Which of 9 crystals that contain tungsten has a formation energy of -0.9542 eV/atom, within 0.0300 eV/atom? The formation energy is calculated with rev-vdW-DF2 in VASP, one candidate at a time.

Known volume per atom of the candidates, from earlier calculations, is listed below.

| candidate | volume per atom (Å³) |
|---|---|
| WSeS (P-3m1) | 19.22 |
| W4TeSe5S2 (P3m1) | 20.46 |
| Nb2W2TeSe4S3 (Cm) | 20.90 |
| TiWMo2S8 (P-6m2) | 18.11 |
| WSnSeS3 (P3m1) | 21.20 |
| WS2 (P6_3/mmc) | 17.98 |
| W3MoTe8 (Pmm2) | 25.44 |
| GaIn7WSe7 (P3m1) | 27.61 |
| W4Se5S3 (Cm) | 19.66 |

Earlier results show a pattern for crystals that contain tungsten. Those with a larger volume per atom mostly also have a higher formation energy, which guides the next pick.

W4TeSe5S2 is run first and yields -0.5649 eV/atom.

Too high, so next is WS2, with its smaller volume per atom (17.98 Å³). It comes out at -0.9689 eV/atom.

This is the crystal the search was for, and no further candidate is checked.